Which of 12 crystals of space group R3m that contain sulfur has a minimum direct gap of 1.3 eV within 0.1 eV? Candidates are calculated one after the other with SCAN in VASP. Geometry relaxation had been carried out with PBEsol and was not repeated here.

The mean atomic mass of each candidate is already known and is listed below.

```
candidate    mean atomic mass (u)
Zn2Cd3Se2S3                  72.2
YAgTeS                       89.1
Mg2SeS                       39.9
Mg2Pb3SeS4                   87.7
MgCd3Se3S                    78.8
Cd2SeS                       84.0
Pb7Se3S4                    129.7
CdSnSeS                      85.5
Zn4CdS5                      53.4
Zn2SeS                       60.4
Zn3Cd2SeS4                   62.8
SnPbTeS                     121.4
```

For crystals of space group R3m that contain sulfur, earlier results indicate that a higher mean atomic mass mostly goes with a smaller minimum direct gap. The next candidate is chosen on this basis. First run: Cd2SeS, with a minimum direct gap of 1.1 eV. Below target. Next is MgCd3Se3S, with a lower mean atomic mass (78.8 u). Result: 1.3 eV. MgCd3Se3S meets the target with 1.3 eV, after two runs.